This section looks for a maximum zone-centre phonon frequency without LO shift of 157.1 cm⁻¹ among 9 crystals that contain selenium, with a tolerance of 10.0 cm⁻¹. Calculations use SevenNet-l3i5 in SevenNet 0.13.0 and are done one by one. Earlier calculations provide the volume per atom for all candidates. They are listed here.

| candidate | volume per atom (Å³) |
|---|---|
| Zn2Pb2Se3S (Pm) | 27.3 |
| BaZrPb2Se7 (Imma) | 32.0 |
| ScAlGaInSe6 (R3) | 23.7 |
| CdPbSe2 (R3m) | 34.9 |
| Zr2Pb2Se5S (Amm2) | 30.5 |
| Al2TeSeS (Cc) | 28.3 |
| NbMoTe2Se2 (P2/m) | 26.5 |
| K2Nb2Se3O3 (R3m) | 20.0 |
| YSbTeSe (R3m) | 29.5 |

Earlier data on crystals that contain selenium show a trend. A larger volume per atom mostly comes with a lower maximum zone-centre phonon frequency without LO shift. First candidate: ScAlGaInSe6. Result: 256.6 cm⁻¹. This is too high. A crystal with a larger volume per atom is next: Al2TeSeS, with 28.3 Å³. It gives 426.6 cm⁻¹. The result for Al2TeSeS moved away from the target, against the rule of thumb. The volume per atom is not all that counts. The search continues. To bring the value down, a crystal with a larger volume per atom is chosen. This is CdPbSe2 (34.9 Å³), which gives 159.8 cm⁻¹. This crystal matches the target. No further candidates are needed.